To find which of 10 crystals that contain indium came to a longitudinal speed of sound of 5.1 km/s, within 0.2 km/s, candidates were calculated singly in VASP 6.6.1 with PBEsol.

Values of mean nearest-neighbour distance from earlier calculations were available for all candidates and are given below.

```
candidate           mean nearest-neighbour distance (Å)
Sc5InN6 (P4/mmm)                                 2.2244
Ga2In2AsP3 (Amm2)                                2.4298
CsInSe2 (I4/mcm)                                 2.8572
InAlN2 (R-3m)                                    2.1395
GaInBN3 (Imm2)                                   1.8337
NaInTe2 (R-3m)                                   3.0399
InN (wurtzite)                                   2.1572
Al2InAs2P (I-4m2)                                2.4566
In2CuAsTe2 (I-4m2)                               2.6001
ScZnInO4 (R3m)                                   2.0292
```

The choice of candidates followed earlier results for crystals that contain indium, in which a larger mean nearest-neighbour distance mostly came with a lower longitudinal speed of sound. ScZnInO4 was calculated first. Its longitudinal speed of sound was 6.5 km/s. The value lay above the target, so Sc5InN6, with a larger mean nearest-neighbour distance (2.2244 Å), followed. It gave 8.9 km/s. The result for Sc5InN6 moved away from the target, against the rule of thumb, so the mean nearest-neighbour distance was not all that counted. Since the value exceeded the target, the next candidate was CsInSe2, with a larger mean nearest-neighbour distance of 2.8572 Å. Its result was 2.6 km/s. A linear estimate from the last two results placed the target near a mean nearest-neighbour distance of 2.6061 Å. The closest candidate left was In2CuAsTe2, with 2.6001 Å, which gave 3.7 km/s. Since the value fell short of the target, the next candidate was Ga2In2AsP3, with a smaller mean nearest-neighbour distance of 2.4298 Å. Its result was 5.1 km/s. With this result the crystal sought was found, and no further candidates were calculated.